## Setting the biaxial strain in the (100) plane to reach a wanted in-plane stress for RuAs4 (P2_1/c)

Here is a search problem. For RuAs4 (P2_1/c), at which biaxial strain in the (100) plane does the in-plane stress come to -3.678 GPa within 0.400 GPa? The runs use PBE in CP2K. Keep in mind that results can be obtained for -2, -1, +1 and +2 % only, so those are the settings we can check.

Our first try is at +1 %, and it comes out at 1.764 GPa. With the result too high, we use a piece of physics: more stretching needs more tensile stress. That puts the next setting at -2 %, and the calculation gives -3.877 GPa. That is close enough to the target of -3.678 GPa, and we can stop.